Pressure and the change in volume per atom of CoSi (P2_13)

At which pressure does the change in volume per atom of CoSi (P2_13) reach -2.22 %, within 0.10 %? This is answered by calculations with MACE-MPA-0 in MACE. For this question, the available settings are 2, 4, 6 and 8 GPa only.

A first calculation at 4 GPa gives -1.49 %.

The value is above the target. Since a single point gives no direction, a second run follows at 8 GPa. It gives -2.84 %.

A linear estimate gives about 6.2 GPa. The next run uses the nearest available setting, 6 GPa, and yields -2.18 %.

Since this value is within the tolerance, no further run is needed. In total, the search took three runs.